Goal: among 13 films that contain aluminium, find one whose electron affinity is 3.52 eV, allowing 0.05 eV either way. We run HSE06 in VASP for one candidate at a time. These calculations start from structures that had already been relaxed with PBEsol. For each candidate, the band gap is already known from earlier calculations:

```
candidate         crystal structure                    film  band gap (eV)
AlGa4As4P(100)                I-4m2                   6.0 Å            0.8
Al2SbP(11-20)                   R3m                   8.2 Å            1.5
Al4GaAs5(100)                   I-4                  18.0 Å            1.2
AlGaInAs3(11-20)               P3m1                   6.2 Å            0.9
Al3GaSb4(11-20)                 R3m                   8.7 Å            1.3
InAlN2(110)                   I-42d                   5.0 Å            1.8
AlGaInSb3(11-20)               P3m1                   4.4 Å            1.8
AlInAs2(11-20)                  R3m                   8.3 Å            1.8
Al4SbAs2P(010)                   Cm                  10.2 Å            1.3
AlP(11-20)                 wurtzite                   3.9 Å            3.0
YAl2InN4(11-20)                 R3m                   7.8 Å            1.7
AlGaSbAs(11-20)                 R3m                  12.6 Å            1.3
AlIn2Cu3O6(100)                   –  14 Å, O at the surface            1.3
```

To choose among the candidates, we lean on earlier results for films that contain aluminium. In those, a larger band gap mostly came with a smaller electron affinity.

Starting with AlInAs2(11-20), we get 3.77 eV. To bring the value down, we choose a crystal with a larger band gap, namely AlP(11-20) (3.0 eV). The result is 3.50 eV. With 3.50 eV, AlP(11-20) is within range of 3.52 eV. The search needed two runs.